### The share of Mg replaced by Cd at which Mg2Si (antifluorite) reaches the wanted density

We looked for the share of Mg replaced by Cd that brings the density of Mg2Si (antifluorite) to 6.38 g/cm³, with a tolerance of 0.20 g/cm³, using r2SCAN in VASP 6.6.1. Our choice was restricted to the settings we could actually run, which were 0, 12.5, 62.5, 87.5 and 100 %.

The first run, at 0 %, gives 2.01 g/cm³. The value from the first run, at the extreme setting, was too low. With only one direction left to go, we moved on to 62.5 %. This run gave 4.82 g/cm³.

From a straight line through the last two runs we expect the target at about 97 %. The nearest setting is 100 %, giving 6.35 g/cm³. That lies within the tolerance of the target, so no more runs are needed.